Which of the 11 crystals that contain germanium has a minimum direct gap of 7.2 eV? A result within 0.1 eV is accepted, and the minimum direct gap is obtained for each candidate separately from PBE0@PBE calculations in GPAW. The crystal structures had been relaxed with r2SCAN+D3(BJ) before these calculations were made.

Below, each candidate is listed together with its known mean atomic mass.

<table>
<tr><th>candidate</th><th>mean atomic mass (u)</th></tr>
<tr><td>In2Ge4O11 (P-1)</td><td>40.9</td></tr>
<tr><td>Al2Ge4O11 (P-1)</td><td>30.6</td></tr>
<tr><td>GeSn3S8 (P2/m)</td><td>57.1</td></tr>
<tr><td>Ge2H2O3 (R-3)</td><td>27.9</td></tr>
<tr><td>La2GeBr2 (R-3m)</td><td>102.1</td></tr>
<tr><td>GeSnSe3S (P3m1)</td><td>76.7</td></tr>
<tr><td>GeP (C2/m)</td><td>51.8</td></tr>
<tr><td>Ga2Ge4O11 (P-1)</td><td>35.6</td></tr>
<tr><td>Ge2CO2 (I-4m2)</td><td>37.9</td></tr>
<tr><td>ZrGeTe4 (Cmc2_1)</td><td>112.4</td></tr>
<tr><td>GeSnO3 (C2/m)</td><td>47.9</td></tr>
</table>

The selection is guided by earlier results for crystals that contain germanium, in which a higher mean atomic mass mostly accompanies a smaller minimum direct gap.

The search is begun with ZrGeTe4, for which 1.4 eV is obtained.

This is too low, so a crystal with a lower mean atomic mass is taken next: Ge2H2O3, whose mean atomic mass is 27.9 u. It gives 7.2 eV.

This crystal is therefore the one sought, and the search is ended.